The task is to find the strain along [010] under uniaxial stress at which Ta2O5 (Cmmm) has a uniaxial stress of -4.0 GPa, within 0.4 GPa, using PBEsol in VASP. Calculations are available only at the following settings: -1.5, -0.75, +0.75 and +1.5 %.

The search begins at +1.5 %, with a result of 3.9 GPa. It is known that more stretching needs more tensile stress. As the value is too high, the search moves to -0.75 % and obtains -2.1 GPa. A straight line through the last two runs reaches the target at about -1.46 %. The nearest available setting, -1.5 %, gives -4.2 GPa. With this value inside the tolerance, the search is complete after three runs.